**Finding the biaxial strain in the (100) plane that gives TaNbAl2O8 (Pnc2) the wanted density**

For TaNbAl2O8 (Pnc2), I look for the biaxial strain in the (100) plane that brings the density to 6.24 g/cm³, with a tolerance of 0.01 g/cm³. Each run is an r2SCAN calculation in VASP 6.6.1. I can only run the calculation at the following settings: -0.75, 0, +0.75 and +1.5 %.

My first run is at -0.75 %. The result is 6.34 g/cm³.

My result is too high at this point. Since stretching a crystal usually lowers its density, the next setting should be +0.75 %. It gives 6.24 g/cm³. This result lies within the tolerance of the target value, so no further run is needed.